For LiZnP (half-Heusler), we search for the share of P replaced by As that gives a heat capacity at 300 K of 22.4 J/(K·mol of atoms) within 0.1 J/(K·mol of atoms), calculating each setting with PET-OMAD-S in UPET. Keep in mind that calculations are available only at 0, 25, 50, 75 and 100 %, so the answer has to be one of these settings.

At 75 %, the first calculation yields 22.9 J/(K·mol of atoms). Too high. To learn which direction helps, we make a second run at 50 % and obtain 22.6 J/(K·mol of atoms). A straight line through the last two runs reaches the target at about 33 %. The nearest available setting is 25 %, which gives 22.4 J/(K·mol of atoms). The target is met within the tolerance, and the search is complete.